The biaxial strain in the (11-20) plane at which the maximum zone-centre phonon frequency without LO shift of SiGe3 (P-3m1) reaches 438.99 cm⁻¹, within 1.00 cm⁻¹, is determined from calculations with Tersoff in LAMMPS 22 Jul 2025. The settings accessible to the calculations are restricted to -1, 0, +1 and +2 %.

The initial run is performed at +1 % and gives 422.91 cm⁻¹. With the value too low and the direction of change not yet known, a second setting, +2 %, is tried. This gives 418.35 cm⁻¹. Since the previous step was in the wrong direction, a run on the other side is made at −1 %, yielding 439.32 cm⁻¹. Since the deviation from 438.99 cm⁻¹ is within the tolerance, this setting was accepted and the search was terminated after three runs.